Here 9 crystals of space group P3m1 are searched for a transverse speed of sound of 2.47 km/s, within 0.05 km/s, with one candidate at a time calculated by PET-OMat-S in UPET. The mean nearest-neighbour distance of each candidate is known from earlier calculations and is listed below.

\begin{tabular}{lr}
\hline
candidate & mean nearest-neighbour distance (Å) \\
\hline
NiPdGe & 2.4477 \\
MgHgTeSe & 2.7197 \\
Zn2HgTe3 & 2.7081 \\
TaNbN & 2.1832 \\
AgRhIr2 & 2.7103 \\
AlCoPt & 2.5131 \\
Cd2HgSeS2 & 2.5963 \\
CoNi2W2Si4 & 2.3616 \\
Cr4MoAs4C & 2.3496 \\
\hline
\end{tabular}

The choice is guided by earlier results for crystals of space group P3m1: in these, a larger mean nearest-neighbour distance mostly comes with a lower transverse speed of sound.

First comes Cr4MoAs4C, with a transverse speed of sound of 3.54 km/s. That is too high, so a crystal with a larger mean nearest-neighbour distance comes next: Cd2HgSeS2, whose mean nearest-neighbour distance is 2.5963 Å. It gives 1.71 km/s. On a straight line through the two latest results, the target lies near a mean nearest-neighbour distance of 2.4938 Å. Among the remaining candidates, AlCoPt (2.5131 Å) is closest and yields 2.47 km/s. The crystal thus meets the target within the tolerance, and the search ended.